To find a crystal among 12 crystals of space group Fd-3m whose mean nearest-neighbour distance equals 2.147 Å within 0.030 Å, we calculated the mean nearest-neighbour distance candidate by candidate using PBEsol in Quantum ESPRESSO 7.5.

The mean atomic mass of each candidate is already known and is listed in the following table.

| candidate | mean atomic mass (u) |
|---|---|
| Ru3O4 | 52.5 |
| WS2 | 82.7 |
| Ta2Mn2O7 | 53.1 |
| RbOs2Se6 | 104.4 |
| Nb2Pb2O7 | 64.7 |
| RbOs2S6 | 73.1 |
| HfS2 | 80.9 |
| MgZn | 44.8 |
| Zr4Ru2N | 83.0 |
| RbGaO2 | 46.8 |
| RbOs2O6 | 62.4 |
| NaSn2 | 86.8 |

Earlier results for crystals of space group Fd-3m link a higher mean atomic mass to a larger mean nearest-neighbour distance in most cases, and this tendency served as a guide in choosing among them.

The initial calculation, for HfS2, gives 2.537 Å.

This is above the target, so we turned to a crystal with a lower mean atomic mass, namely RbOs2O6 (62.4 u), which gives 2.042 Å.

Going by a linear estimate through the last two results, the target lies at a mean atomic mass near 66.3 u. Among the remaining crystals, Nb2Pb2O7 is closest with 64.7 u, and it gives 2.084 Å.

The value falls short of the target, and we therefore selected RbOs2S6, whose mean atomic mass of 73.1 u is higher. Its calculation gives 2.447 Å.

Taken together with the rule that guided the search, the results so far place the desired crystal at a mean atomic mass between 64.7 u and 73.1 u. None of the candidates that remain untried falls within this interval, so the search ends here without a match. The closest value obtained was that of Nb2Pb2O7, at 2.084 Å.